We looked for a crystal among 13 indium-doped crystals whose change in volume per atom is 0.78 %, within 0.10 %, calculating one candidate at a time using HSE06 in the unnamed plane-wave code. The table lists the distance to the site's neighbours of the candidates, as obtained in earlier calculations.

| candidate | crystal structure | defect | mean distance to neighbours (Å) |
|---|---|---|---|
| Zn2Sn2Sb3As | C2 | In-doped, cell of 32 atoms | 2.770 |
| Ba2IrO4 | I4/mmm | In-doped, cell of 35 atoms | 2.136 |
| Pd5SnP | P4/mmm | In-doped, cell of 28 atoms | 2.853 |
| AgAu3 | I4/mmm | In-doped, cell of 32 atoms | 2.939 |
| CdP2 | Pna2_1 | In-doped, cell of 24 atoms | 2.616 |
| GeSe2 | I-42d | In-doped, cell of 48 atoms | 2.585 |
| La3SnO3 | C2/m | In-doped, cell of 28 atoms | 3.874 |
| GaCd2AgTe4 | I-42m | In-doped, cell of 32 atoms | 2.795 |
| LiTaO3 | R3c | In-doped, cell of 40 atoms | 2.114 |
| YAl3B4O12 | R32 | In-doped, cell of 40 atoms | 1.952 |
| TaC | rock salt | In-doped, cell of 54 atoms | 2.289 |
| Sc4Ge3 | I-43d | In-doped, cell of 28 atoms | 2.956 |
| CuAgHgGeTe4 | I-4 | In-doped, cell of 32 atoms | 2.783 |

For indium-doped crystals, previous calculations suggest a simple rule: where the distance to the site's neighbours is larger, the change in volume per atom is mostly smaller. The next candidate is picked accordingly.

1. Starting with In-doped Zn2Sn2Sb3As, the calculated change in volume per atom is −0.22 %.
2. The value falls short, which points to a crystal with a smaller distance to the site's neighbours. Next is In-doped TaC (2.289 Å), giving 0.70 %.

So this is the crystal we were after, and no further candidates need checking.